A target volume per atom for TiNbO4 (Cmmm) and the strain along [100] under uniaxial stress that yields it

Which strain along [100] under uniaxial stress gives TiNbO4 (Cmmm) a volume per atom of 11.078 Å³? A result within 0.010 Å³ counts as a hit. Runs are made with r2SCAN in the unnamed plane-wave code. Settings in between cannot be run. The allowed settings are -2.25, -1.5, -0.75 and 0 %.

The first setting tried is 0 %. It yields 11.106 Å³. Our value is too high. It is known that stretching a crystal usually gives it more volume. This points to -1.5 % as the next setting. With -1.5 %, the value is 11.000 Å³. One result at -1.5 % and one at 0 % enclose the target. The next setting, -0.75 %, lies between them. It gives 11.053 Å³. No setting meets the tolerance. The neighbouring settings -0.75 % and 0 % bracket the target of 11.078 Å³. The closest result comes from -0.75 % and is 11.053 Å³. A straight line between the two results gives about -0.40 % for the target.

The next table collects the runs described so far. They are listed in the order they were made.

```json
[
  {"strain (%)": 0, "volume per atom (Å³)": 11.106},
  {"strain (%)": -1.5, "volume per atom (Å³)": 11.000},
  {"strain (%)": -0.75, "volume per atom (Å³)": 11.053}
]
```